The task is to find the biaxial strain in the (001) plane at which Ba2TiSnO6 (P4/mmm) has a volume per atom of 13.36 Å³, within 0.01 Å³. For this, calculations are made with rigid-ion Morse in LAMMPS 22 Jul 2025. The choice of settings is limited, since a run can be set up only at -0.5, 0, +0.5 and +1 %.

At 0 %, the first run gives 13.44 Å³.

So far the result is too high. It is known that stretching a crystal usually gives it more volume. Accordingly, -0.5 % is tried next, and 13.37 Å³ is obtained.

The difference from the target, 13.36 Å³, is now within the tolerance, so the search can be ended.